### Setting the strain normal to the plane of MgHgS2 (R3m) through the biaxial strain in the (0001) plane

The strain normal to the plane of MgHgS2 (R3m) should reach -1.4 %, within 0.3 %. The biaxial strain in the (0001) plane needed for this is found from LDA calculations in GPAW. Calculations are available only at the following settings: -3, -1.5, +1.5 and +3 %.

The first run, at -3 %, gives 3.0 %. The value so far is too high. Since a crystal that is stretched in a plane usually gets thinner across it, the next run uses +1.5 %, which gives -1.4 %. With -1.4 % at +1.5 %, the target of -1.4 % is met after two runs.